### Finding a target mean nearest-neighbour distance among crystals that contain lead

We search among 12 crystals that contain lead for one with a mean nearest-neighbour distance of 2.01 Å. A difference of 0.04 Å is allowed. Each candidate is calculated in turn with LDA in GPAW. The table gives the known mean atomic mass of each candidate.

\begin{tabular}{lr}
\hline
candidate & mean atomic mass (u) \\
\hline
Ba3PbO (Pm-3m) & 127 \\
SnPbSe2 (R-3m) & 121 \\
BaTi2PbO6 (I4mm) & 54 \\
Si2Ge3Pb2C (Cmm2) & 88 \\
Pb2TeSe (P4/mmm) & 155 \\
PbClF (P4/nmm) & 87 \\
HgPbS2 (R-3m) & 118 \\
ZrHf3Pb4S12 (Pm) & 92 \\
Mg3PbO4 (I4mm) & 43 \\
Cs2SnPbI6 (Pmc2\_1) & 135 \\
GePb3C2 (P3m1) & 120 \\
AgPb (P4/mmm) & 158 \\
\hline
\end{tabular}

Earlier results hold a useful hint for crystals that contain lead. Those with a higher mean atomic mass tend to have a larger mean nearest-neighbour distance. So the mean atomic mass guides the search.

Our first choice is AgPb. The calculated mean nearest-neighbour distance is 3.06 Å. The result is too high. A crystal with a lower mean atomic mass should help. We choose BaTi2PbO6, at 54 u, and get 2.03 Å. With this crystal the search is complete.